Among 12 crystals that contain oxygen, I searched for one whose maximum zone-centre phonon frequency without LO shift is 1130.7 cm⁻¹ to within 20.0 cm⁻¹. Each candidate was calculated separately with PBEsol in VASP. For each candidate, the mean nearest-neighbour distance from earlier calculations is as follows.

| candidate | mean nearest-neighbour distance (Å) |
|---|---|
| Sr2Mg3As2O2 (I4/mmm) | 2.45 |
| Mg3Sn2O5 (I4/mmm) | 2.10 |
| Li2SO4 (Fddd) | 1.63 |
| Rb2O (antifluorite) | 2.90 |
| GeSnO4 (Pmmm) | 1.95 |
| LuGaO3 (Imm2) | 1.99 |
| Li2TaNbO6 (C2) | 1.98 |
| VGaO4 (Cmcm) | 1.75 |
| NiO (zinc blende) | 1.91 |
| HfTiO4 (I4_1/amd) | 1.85 |
| VInO4 (P2/c) | 1.84 |
| Tl3AsO3 (R3m) | 2.14 |

To choose among the candidates, I rely on earlier results for crystals that contain oxygen, which show that those with a larger mean nearest-neighbour distance mostly have a lower maximum zone-centre phonon frequency without LO shift.

I began with HfTiO4, whose maximum zone-centre phonon frequency without LO shift I calculated as 915.2 cm⁻¹. Since the value falls short of the target, I took Li2SO4, whose mean nearest-neighbour distance is smaller at 1.63 Å. The result was 1118.5 cm⁻¹. This is the crystal the search was meant to find, and no further candidates need checking.